Strain along a shortest lattice vector under uniaxial stress as a control on the minimum direct gap of GaInS2 (single layer)

We ask at which strain along a shortest lattice vector under uniaxial stress the minimum direct gap of GaInS2 (single layer) reaches 1.950 eV, within 0.006 eV, and answer this with calculations using PBE in GPAW 26.7.0. We restrict the runs to -0.5, 0, +0.5 and +1 %, and no intermediate settings are computed.

We begin at 0 % and obtain 1.989 eV. This is too high, and a single run does not show which way to go, so a second run follows at -0.5 %. It gives 2.030 eV.

The two most recent runs define a straight line that meets the target at about +0.48 %. The run at +0.5 %, the nearest available setting, gives 1.948 eV. With this result inside the tolerance, the search concludes.